Calculations with HSE06, run in the unnamed code, can tell us at which share of Ag replaced by Li the density of AlAgTe2 (P3m1) comes to 5.55 g/cm³, within a tolerance of 0.07 g/cm³. The calculations can only be carried out at a fixed set of settings, namely 0, 33.3, 66.7 and 100 %.

The search opens at 100 %, with a result of 4.57 g/cm³. The first run already used a setting at one end of the available range, and its result came out too low. That leaves only settings on one side to try, so the next run uses 66.7 %. It gives 5.05 g/cm³. Following a straight line through the latest two runs leads to roughly 32 %. At 33.3 %, the closest setting, the value is 5.53 g/cm³. This is close enough to the target of 5.55 g/cm³, so the search stops after three runs.